Among 12 crystals of four elements, the one with a density of 2.535 g/cm³, within 0.100 g/cm³, is sought. The density is calculated for one candidate at a time, with PBE+D3(BJ) in GPAW 26.7.0. The table below gives the known mean atomic mass of every candidate.

```
candidate	structure	mean atomic mass (u)
AlB5P3N3	Amm2	18.00
ZrWTeS3	P-6m2	83.14
Nb2Mo2SeS7	P3m1	56.76
Zr2HfTiS8	Amm2	55.44
MgMnPCl	R3m	36.42
Al8Te2Se5S	P3m1	56.12
TaPbPCl	P3m1	113.64
NaNbSb2O6	P4mm	45.54
NbInP2I2	P2/m	87.25
HfTiSe2S2	Cm	74.74
MgCdAsCl	P-6m2	61.77
HfTi2WS8	P-6m2	59.55
```

Earlier results for crystals of four elements show that those with a higher mean atomic mass mostly have a higher density. This is used to guide the choice.

1. First, Zr2HfTiS8 is calculated. The result is 4.183 g/cm³.
2. This is too high. So a crystal with a lower mean atomic mass is taken next: MgMnPCl, with 36.42 u. It gives 3.204 g/cm³.
3. By a linear estimate, a mean atomic mass of about 23.42 u is needed. The closest remaining candidate is AlB5P3N3 (18.00 u). The result is 2.541 g/cm³.

The crystal sought has therefore been found.